Selecting a crystal with a prescribed work function from films that contain silicon

The search covers 12 films that contain silicon and seeks a work function of 3.77 eV, within 0.06 eV. The work function of each candidate is calculated separately with PBEsol in the unnamed plane-wave code. The mean nearest-neighbour distance of the candidates, as obtained in earlier calculations, is summarised in the following table.

| candidate | crystal structure | film | mean nearest-neighbour distance (Å) |
|---|---|---|---|
| Ni3Si(311) | Cu3Au type | 5.2 Å | 2.3083 |
| TiTaSi2Ge2(100) | C2 | 10.6 Å | 2.5578 |
| ZrTiSi4(010) | Amm2 | 5.4 Å | 2.5075 |
| IrRuSi2(110) | P4/mmm | 19.0 Å | 2.4785 |
| HfTiSi2Ge2(110) | F222 | 6.4 Å | 2.4949 |
| LaMnSi2(001) | Cmcm | 8.0 Å | 2.5104 |
| LaSi(010) | Pnma | 5.9 Å | 2.7528 |
| ZrHfSi2(010) | P2_1/m | 3.8 Å | 2.5558 |
| TiSi(010) | Cmmm | 4.1 Å | 2.6051 |
| SrSi2(001) | P4_332 | 6.5 Å | 2.6070 |
| NiPt5SiGe3(010) | Amm2 | 5.2 Å | 2.4086 |
| PdPtSiGe(001) | P2_1/m | 18.2 Å | 2.4349 |

Among films that contain silicon, a larger mean nearest-neighbour distance mostly goes with a smaller value of work function, according to earlier results. The search makes use of this. The search starts with TiTaSi2Ge2(100), whose work function comes out as 4.36 eV. To bring the value down, the next candidate is SrSi2(001), with a larger mean nearest-neighbour distance of 2.6070 Å. Its result is 3.44 eV. A straight line through the previous two results reaches the target at a mean nearest-neighbour distance of about 2.5894 Å. Calculating TiSi(010), the closest remaining candidate at 2.6051 Å, gives 3.74 eV. This crystal matches the target 3.77 eV, so the search stops here after three runs.